**Finding a crystal with a wanted ionisation energy among films that contain gallium**

This search goes through 12 films that contain gallium to find one with an ionisation energy of 4.85 eV, within 0.05 eV. The ionisation energy is calculated with vdW-DF-cx in SIESTA 5.4.2, one candidate at a time. The structures used here were relaxed beforehand with a different method, PBE.

From earlier calculations we already know the band gap of each candidate. The table lists them.

| candidate | crystal structure | film | band gap (eV) |
|---|---|---|---|
| AlGa2SbAs2(100) | I-4m2 | 8.4 Å | 0.87 |
| ScGa3N4(10-10) | – | 11 Å, Sc at the surface | 1.48 |
| GaN(10-10) | – | 11 Å, Ga at the surface | 1.49 |
| Al3Ga2N5(11-20) | – | 8 Å, Ga at the surface | 2.36 |
| GaIn3Sb4(010) | Cm | 6.9 Å | 0.30 |
| Ga2SbAs(010) | Pmc2_1 | 7.3 Å | 0.45 |
| Ga3AsP2(11-20) | P3m1 | 5.9 Å | 0.43 |
| Ga3InN4(10-10) | – | 11 Å, In at the surface | 0.43 |
| Ga3AlN4(10-10) | – | 11 Å, Al at the surface | 1.62 |
| GaInN2(11-20) | R3m | 6.8 Å | 0.85 |
| GaInSb2(11-20) | P3m1 | 6.8 Å | 0.59 |
| Ga2InAs3(11-20) | P3m1 | 8.3 Å | 1.06 |

Since earlier results for films that contain gallium show that a larger band gap mostly comes with a higher ionisation energy, the band gap gives us a hint about where to look.

The first candidate is Ga2SbAs(010), and its ionisation energy comes out as 4.44 eV.

Because the result is too low, we choose GaInN2(11-20), whose band gap of 0.85 eV is larger. Its result is 5.32 eV.

Using a straight line through the two latest results, the estimate is a band gap of about 0.64 eV. Of the candidates left, GaInSb2(11-20) (0.59 eV) is closest, and its result is 4.83 eV.

Here we have found the crystal we wanted, after three runs.